Screening crystals of space group Cmmm by minimum direct gap

Using PBE+D3(BJ) in Quantum ESPRESSO, I calculated the minimum direct gap for one candidate at a time, to find which of 9 crystals of space group Cmmm reaches 1.3 eV within 0.1 eV. As a starting point, here are the formation energies of the candidates from earlier calculations.

| candidate | formation energy (eV/atom) |
|---|---|
| CaHgF4 | -2.65 |
| AlCuF4 | -2.50 |
| NaAlBr4 | -1.40 |
| AlCuBr4 | -0.90 |
| CaZnF4 | -3.10 |
| LiAlBr4 | -1.41 |
| Si3CO8 | -1.79 |
| Si3GeO8 | -2.45 |
| AlCuCl4 | -1.14 |

For crystals of space group Cmmm, earlier results indicate that the minimum direct gap is mostly smaller where the formation energy is higher. The choice of candidates followed this. The first candidate was CaZnF4, for which the minimum direct gap came out as 5.0 eV. As the value was too high, I moved to AlCuCl4, whose formation energy of -1.14 eV/atom is higher. It gave 1.3 eV. That result identifies the crystal I was looking for, and no further candidates were examined.